Calculations with PBE, run in CP2K 2026.2, are used to find the pressure that gives TaWMo2Si8 (Cmm2) a lattice parameter b of 7.909 Å within 0.006 Å. Runs can be carried out at the following settings only: 0, 1.5, 3 and 6 GPa.

A first run is made at 0 GPa. It gives 7.953 Å.

The value obtained is too high. Physically, pressure usually shortens the lattice parameters. The search accordingly proceeds to 1.5 GPa, with a result of 7.937 Å.

Drawing a straight line through the last two results places the target at about 4.1 GPa. The run is made at 3 GPa, the nearest setting, and gives 7.920 Å.

Going further in the same direction, to 6 GPa, gives 7.890 Å.

Since 3 GPa and 6 GPa are neighbours among the available settings and bracket the target of 7.909 Å without either meeting the tolerance, no suitable setting exists. The better of the pair is 3 GPa, which gives 7.920 Å. A linear fit between the two results puts the crossing at about 4.1 GPa.